Target: a lattice parameter b of 8.4390 Å for CdCu4HgSn2Te8 (Amm2), within 0.0200 Å. Calculations with PET-OMAD-S in UPET 0.3.1 search over pressure. Runs can be made at 0, 2, 4 and 8 GPa and at no other settings.

The first run, at 0 GPa, gives 8.7856 Å. The current value is too high. As pressure usually shortens the lattice parameters, the search steps to 2 GPa and obtains 8.6773 Å. The last two runs, joined by a straight line, point to about 6.4 GPa. 8 GPa is the closest available and gives 8.4373 Å. That meets the target of 8.4390 Å within tolerance. The search stops here, after three runs.

Table of runs, in order of execution:

```
pressure (GPa)   b (Å)
0               8.7856
2               8.6773
8               8.4373
```